Task: among 13 single layers that contain oxygen, find one with an electron affinity of 4.0 eV, within 0.2 eV. Method: r2SCAN+rVV10. Program: VASP. One candidate per run. The mean nearest-neighbour distance of every candidate is known from earlier calculations:

```
candidate  mean nearest-neighbour distance (Å)
Bi2BrClO2                                2.584
PtO2                                     2.035
B2O3                                     1.366
CrClO                                    2.092
Tl2O                                     2.528
K2O                                      2.621
PdN2O6                                   1.336
Hg2MoO4                                  1.904
MoO3                                     1.758
Cs2O                                     2.839
CdMoTeO6                                 1.861
SnO2                                     2.090
HfSnO3                                   2.088
```

Earlier results for single layers that contain oxygen show a trend. Those with a larger mean nearest-neighbour distance mostly have a smaller electron affinity. This guides the choice of candidates.

The search starts with SnO2. Result: 5.4 eV. Above the target. Next candidate: Tl2O, with a larger mean nearest-neighbour distance of 2.528 Å. Result: 3.9 eV. The result is within the tolerance. This crystal is the answer. The search took two runs.